Question: for which biaxial strain in the (0001) plane is the minimum direct gap of GaAlSb2 (R3m) equal to 1.039 eV, within 0.010 eV? I settle it with calculations at the GLLB-SC level in GPAW. The structures used here had already been relaxed with LDA. Runs are only possible at -3, -2, -1 and 0 %.

A first run at 0 % yields 0.895 eV. I began with the setting at the end of the range. The value there is too low, so the remaining candidates all lie on one side, and I continue with -1 %, which gives 1.040 eV.

I am now within the tolerance of the target and stop after two runs. If I interpolate between the runs, the value 1.039 eV falls at about -0.99 %.